Strain along [010] under uniaxial stress required for a target transverse strain in CoCuSiGe (Pmc2_1)

For CoCuSiGe (Pmc2_1), the strain along [010] under uniaxial stress giving a transverse strain of 0.355 %, within 0.070 %, was sought. The runs used PBEsol in GPAW 26.7.0. Runs were available for -2.4, -1.2, +1.2 and +2.4 %, and only for these.

At +2.4 %, the starting point, the result was −0.686 %.
The result up to this point was too low, and a crystal that is stretched in one direction usually shrinks across it. The search accordingly moved to −1.2 %, where the value was 0.367 %.
The result lay within the tolerance of the target, so no further runs were made.
Exactly 0.355 % corresponded to about −1.16 %, by interpolation between the runs.